The task is to find, among 10 crystals of four elements, a crystal with a maximum zone-centre phonon frequency without LO shift of 407 cm⁻¹ to within 20 cm⁻¹. Each candidate is calculated in turn with PET-MAD-S 1.6 in UPET 0.3.1.

The table below gives the bulk modulus of each candidate, taken from earlier calculations.

| candidate | structure | bulk modulus (GPa) |
|---|---|---|
| Zn5TeSe2S2 | R3m | 62.23 |
| Al4Ga4SbP7 | Pm | 74.84 |
| AlCdAgTe3 | Cm | 43.17 |
| MgZnHgTe3 | P3m1 | 39.97 |
| Lu6ZnInC2 | P4/mmm | 94.20 |
| TiCrRu2O8 | P2/m | 243.83 |
| HfNb4C2N3 | R3m | 268.07 |
| Rb2AgBiCl6 | P4/mmm | 24.48 |
| Ba2VSbN4 | P4mm | 103.93 |
| SrCaPI | P4/mmm | 41.19 |

Previous results for crystals of four elements suggest that their maximum zone-centre phonon frequency without LO shift mostly rises with the bulk modulus, being higher where the bulk modulus is higher. This relation guided which candidates were tried. For the first candidate, Rb2AgBiCl6, the calculation gives 250 cm⁻¹. With the result too low, the search moves to Lu6ZnInC2, whose bulk modulus of 94.20 GPa is higher, and obtains 525 cm⁻¹. A straight line through the last two results puts the target at a bulk modulus of about 64.28 GPa. Of the remaining candidates, Zn5TeSe2S2 comes closest (62.23 GPa), and it gives 326 cm⁻¹. The straight line through the last two points reaches the target at a bulk modulus near 75.24 GPa, and Al4Ga4SbP7, whose bulk modulus of 74.84 GPa is closest among those left, yields 449 cm⁻¹. After four runs, no untried candidate remains with a bulk modulus between 62.23 GPa and 74.84 GPa, which is the interval where the results and the guiding rule place the wanted crystal. Of the crystals computed, Al4Ga4SbP7 came closest, with 449 cm⁻¹.